At which biaxial strain in the (110) plane does ScS (rock salt) attain a mean nearest-neighbour distance of 2.539 Å, within 0.002 Å? PBEsol calculations in VASP address this. Within this study, simulations are restricted to -1.5, -0.75, 0, +0.75 and +1.5 %.

A first calculation at 0 % returns 2.576 Å. Physical reasoning sets the next step: stretching a crystal usually moves its atoms apart. As the value is too high, the search continues at −0.75 % and obtains 2.557 Å. The linear estimate from the last two runs is about −1.46 %. At −1.5 %, nearest to it, the result is 2.538 Å. Agreement with the target of 2.539 Å is within the tolerance, which concludes the search after three runs.